Which of 11 crystals of space group I4/mmm had a minimum direct gap of 1.782 eV, within 0.100 eV? The minimum direct gap was calculated for one candidate at a time with AM05 in SIESTA.

The mean nearest-neighbour distance of the candidates had been calculated before, and the values appear in the table below.

\begin{tabular}{lr}
\hline
candidate & mean nearest-neighbour distance (Å) \\
\hline
Li2GeN2 & 1.87 \\
CaCu2S2 & 2.50 \\
YAl4N5 & 1.99 \\
SrCu2S2 & 2.53 \\
Ba3Sn2O7 & 2.25 \\
Cu2PbS2 & 2.53 \\
Pb5Te4S & 3.12 \\
Bi2SeO2 & 2.53 \\
Rb2HgF4 & 2.37 \\
Li2CN2 & 1.59 \\
Nb2O5 & 1.91 \\
\hline
\end{tabular}

Among crystals of space group I4/mmm, a larger mean nearest-neighbour distance had mostly gone together with a smaller minimum direct gap in earlier results. The search made use of this. The search began with SrCu2S2, which gave 1.038 eV. Since the value was below the target, Ba3Sn2O7 was tried next, with a smaller mean nearest-neighbour distance of 2.25 Å. The result was 1.826 eV. This was the crystal in question, since its value lay within the tolerance of the target.